The aim here is to identify, among 15 crystals of space group R3m that contain oxygen, a crystal whose band gap equals 4.77 eV within 0.09 eV. Candidates are calculated one after another with LDA in SIESTA. Earlier calculations provide the formation energy for every candidate, as given in the following table.

```
candidate	formation energy (eV/atom)
GaAuO2	-0.96
TaVMo2O11	-2.50
ZnSn3O4	-1.37
CaSnO3	-2.42
Al2Cd3O6	-2.18
MgZnO2	-2.44
Ga2Cd3O6	-1.68
TiBiO3	-2.45
AlInO3	-2.78
InCuO2	-1.11
AlBiO3	-2.48
TaVWMoO11	-2.54
MgAl2O4	-3.37
In2Cd3O6	-1.60
GaCuO2	-1.32
```

For crystals of space group R3m that contain oxygen, earlier results suggest that a higher formation energy usually accompanies a smaller band gap, and the candidates are chosen with this in mind.

The first candidate is AlInO3, for which the band gap comes out as 2.30 eV. This result is too low, so a crystal with a lower formation energy is taken next: MgAl2O4, with a formation energy of -3.37 eV/atom. It gives 4.74 eV. With this value, the crystal meets the target of 4.77 eV and the search is complete after two runs.